Finding the pressure that sets the volume per atom of Ni3S4 (Fd-3m)

Which pressure brings the volume per atom of Ni3S4 (Fd-3m) to 14.71 Å³ within 0.06 Å³? Runs with MACE-MPA-0 in MACE 0.3.16 answer this. The available settings are 0, 4, 8 and 12 GPa. No other settings can be run.

First run: 0 GPa, giving 15.17 Å³.

The current value is too high, and pressure lowers the volume per atom. We therefore try 8 GPa and get 14.31 Å³.

A straight line through the last two runs reaches the target near 4.3 GPa. The closest available setting is 4 GPa, which gives 14.70 Å³.

That matches 14.71 Å³ within the tolerance, and the search is done.

The table below lists all runs in the order they were made.

| pressure (GPa) | volume per atom (Å³) |
|---|---|
| 0 | 15.17 |
| 8 | 14.31 |
| 4 | 14.70 |